**Working out the share of N replaced by C needed for a given volume per atom in HfWN2 (P-6m2)**

We used UPET with PET-OMAD-S to work out which share of N replaced by C gave HfWN2 (P-6m2) a volume per atom of 10.94 Å³, allowing 0.03 Å³ either way. Only the settings 0, 33.3, 50, 83.3 and 100 % are admissible for the calculations.

To begin with we ran at 100 %, and the result was 11.42 Å³. That first run, at the outermost setting, gave a value that was too high. Nothing lay past it, so we went the other way to 83.3 %, and the result was 11.28 Å³. Going by a straight line through the two latest results, the target sat at roughly 43 %. The closest setting on offer was 50 %, which came out at 11.04 Å³. Joining the last two results with a straight line pointed to about 36 % for the target. The run at 33.3 %, the nearest available setting, gave 10.94 Å³. That was within the tolerance, so we stopped there.